## Ionisation energy of films that contain titanium: selection of a candidate

This section searches 12 films that contain titanium for an ionisation energy of 4.090 eV, with a tolerance of 0.200 eV. The ionisation energy of each candidate is computed in turn with VASP at the HSE06 level. All structures used here had previously been relaxed with PBE. Earlier calculations provide the band gap for all candidates, as listed below.

```
candidate         crystal structure                    film  band gap (eV)
TiC(110)                zinc blende                  11.7 Å          0.815
TiSnO4(100)                   I-4m2                   7.8 Å          4.159
TiS2(001)                     Fd-3m                   9.8 Å          0.944
Ba2TiO4(001)                 I4/mmm                  13.5 Å          3.167
Zr3Ti3Se4O8(001)                  –  8 Å, Se at the surface          1.928
TiSiO4(100)                    Cmmm                  12.6 Å          2.867
HfTiO4(100)                 P-42_1m                   9.5 Å          4.560
TiO2(100)                      C2/m                  11.8 Å          4.380
Zr2Ti2SeO7(100)                   –  8 Å, Se at the surface          3.830
ZrHfTi2O8(100)                I-4m2                  10.2 Å          4.539
TiSiC2(11-20)                  P3m1                   6.4 Å          1.702
ZrTiO4(010)                P2_12_12                  10.3 Å          4.434
```

Earlier results for films that contain titanium show that those with a larger band gap mostly have a higher ionisation energy. This was used to guide the choice.

For the first candidate, TiSiO4(100), the result is 8.714 eV. The value is above the target, and TiC(110), with a smaller band gap of 0.815 eV, is tried next. It gives 3.906 eV. The search ends here, as this crystal fits the target. In total, two runs were made.